Identification of a crystal with a given maximum zone-centre phonon frequency without LO shift from among crystals of space group Cm

From 15 crystals of space group Cm, a crystal is to be identified whose maximum zone-centre phonon frequency without LO shift is 159.36 cm⁻¹, within 20.00 cm⁻¹. The maximum zone-centre phonon frequency without LO shift is obtained one candidate at a time from PET-OMat-S calculations in UPET. For each candidate, the mean nearest-neighbour distance has already been calculated. The values are as follows.

```
candidate     mean nearest-neighbour distance (Å)
Ta2WMo2                                    2.7312
Al5InAs2N4                                 2.0412
ScGa5N6                                    1.9749
AlIn2As2P                                  2.4852
Sc2AlIn2BN6                                1.8625
Al3Ga3Sb4As2                               2.5619
Ge2PbTe2Se                                 2.7747
Sc3AlGa2N6                                 1.9885
Ni3CuSn2Bi                                 2.5731
Ta2W3MoC6                                  2.2128
AlGaIn2AsN3                                2.0790
Ta2VW3C6                                   2.1987
GeSn2C                                     2.3695
SiSn2C3                                    1.8942
AlIn4As5                                   2.6146
```

The choice is guided by earlier results for crystals of space group Cm: where the mean nearest-neighbour distance is larger, the maximum zone-centre phonon frequency without LO shift mostly takes a smaller value. The search begins with GeSn2C. Its maximum zone-centre phonon frequency without LO shift is calculated to be 514.75 cm⁻¹. To lower the result, the search moves to a larger mean nearest-neighbour distance: Ta2WMo2, with 2.7312 Å, gives 222.80 cm⁻¹. The value is too high. Taking Ge2PbTe2Se next, whose mean nearest-neighbour distance is 2.7747 Å and thus larger, gives 169.04 cm⁻¹. As this agrees with the target value of 159.36 cm⁻¹ within the tolerance, this crystal is the one sought.